For PbTe (NiAs type), the biaxial strain in the (0001) plane is adjusted until the volume per atom comes to 34.42 Å³, within 0.10 Å³. The volume per atom is calculated with PBE in CP2K. Runs are available only at -4.5, -3, -1.5 and 0 %.

The search starts at 0 %. The result is 36.09 Å³. So far the result is too high. Because stretching a crystal usually gives it more volume, the search moved to -3 %. That run gave 34.77 Å³.

A straight line through the last two runs reaches the target at about -3.8 %. The nearest available setting is -4.5 %. It gives 34.13 Å³. The settings -4.5 % and -3 % are neighbours. The target of 34.42 Å³ lies between their results. Neither result is within the tolerance. The closer one is -4.5 %, with 34.13 Å³. A straight line between the two results reaches the target at about -3.8 %.